At which biaxial strain in the (001) plane does the effective electron mass of Ba2ZrTiO6 (Amm2) reach 1.64 mₑ, within 0.05 mₑ? We answer this with PBE calculations in Quantum ESPRESSO. We relax the crystal structures with PBEsol before these calculations. We can run the calculations only at -3, -1.5, 0, +1.5 and +3 %.

The first run, at 0 %, gives 0.69 mₑ.

The result falls short, and a single run does not tell us which way to move. A run at +1.5 % gives 0.76 mₑ.

We keep going the same way and try +3 %, which gives 1.64 mₑ.

This lies within the tolerance, so the search stops here after three runs.